### Search over uniaxial strain along x for a target energy above the undeformed crystal in Ru (hcp)

At which uniaxial strain along x does the energy above the undeformed crystal of Ru (hcp) come to 11 meV/atom, within 1 meV/atom? Calculations with r2SCAN in the unnamed plane-wave code are used to answer this. Runs are possible at -3, -2.5, -2, -1.5, -1 and -0.5 % only, so the answer has to be one of these settings.

With the setting at -0.5 %, the first result is 1 meV/atom.

So far the result is too low, and because the energy rises as the crystal is deformed further, the search moves to -2 %. There the calculation gives 11 meV/atom.

Here the target of 11 meV/atom is met within the tolerance, after two runs in total.